Matching a set maximum zone-centre phonon frequency without LO shift within crystals that contain mercury

The aim is to find, among 10 crystals that contain mercury, one with a maximum zone-centre phonon frequency without LO shift of 139.37 cm⁻¹, within 6.00 cm⁻¹. Candidates are calculated one by one with PET-OMAD-S in UPET. Earlier calculations give the mean nearest-neighbour distance of each candidate:

```
candidate	mean nearest-neighbour distance (Å)
HgCdTe2 (P3m1)	2.82
Sr2TlCdHg4 (R-3m)	3.17
ZnHgTeSe (R3m)	2.59
SrHg4S5 (R-3m)	2.76
Zn2Hg2Te3Se (Pm)	2.61
Hg3Pb3TeSe2S3 (P31m)	2.68
HgSnSe2 (P-4m2)	2.73
Mg2HgTe2Se (I-4m2)	2.70
Zn3HgTe2Se2 (P3m1)	2.55
ZnHgSeS (P3m1)	2.44
```

Among crystals that contain mercury, a larger mean nearest-neighbour distance mostly goes with a lower maximum zone-centre phonon frequency without LO shift, according to earlier results. The search uses this.

Starting with Hg3Pb3TeSe2S3 gives a maximum zone-centre phonon frequency without LO shift of 283.17 cm⁻¹. Since the value is above the target, a candidate with a larger mean nearest-neighbour distance follows: HgCdTe2, at 2.82 Å. Result: 142.74 cm⁻¹. The target value 139.37 cm⁻¹ is met by this crystal, and the search stops.